Here we search for the biaxial strain in the (001) plane that gives ZnCu2GeSe4 (I-42m) a mean nearest-neighbour distance of 2.3595 Å, within 0.0010 Å. Each run is a calculation with LDA in GPAW. Only the settings -2, -1, 0, +1 and +2 % can be used for the runs, so we have to pick from this list.

The calculation at +1 % comes first and gives 2.3672 Å. So far the value is too high. Here some physics helps: stretching a crystal usually moves its atoms apart. Following that, we try 0 % and get 2.3619 Å. That was the right direction, but we are still short of the target. Going on to -1 % gives 2.3568 Å. No setting hits the target of 2.3595 Å. It falls between the results for -1 % and 0 %, which sit next to each other, yet both miss by more than the tolerance. The nearest result comes from 0 %: 2.3619 Å. Drawing a straight line between the two gives an estimate of about -0.5 %.